We look for the strain along [001] under uniaxial stress that brings the volume per atom of Mn2TeSe (P4/mmm) to 21.837 Å³, within 0.040 Å³, using PBE calculations in GPAW. We can compute the crystal only at -3, -1.5, 0, +1.5 and +3 %.

The first run, at +3 %, gives 22.293 Å³. The value so far is too high. Since stretching a crystal usually gives it more volume, the next run moves to +1.5 %, which gives 22.096 Å³. Drawing a straight line through the two latest points puts the target near -0.5 %. At 0 %, the nearest setting we can use, the value is 21.907 Å³. The direction is right, the distance not yet. At -3 %, the value is 21.560 Å³. With -3 % and 0 % on either side of the target, we choose -1.5 % between them and obtain 21.730 Å³. Neither -1.5 % nor 0 % hits the target within the tolerance, although these neighbouring settings bracket 21.837 Å³. The closest result belongs to 0 %, at 21.907 Å³. Drawing a straight line between the two gives an estimate of about -0.6 % for where the target lies.

Here are all the runs, in the order they were made.

```
strain (%)  volume per atom (Å³)
3                         22.293
1.5                       22.096
0                         21.907
-3                        21.560
-1.5                      21.730
```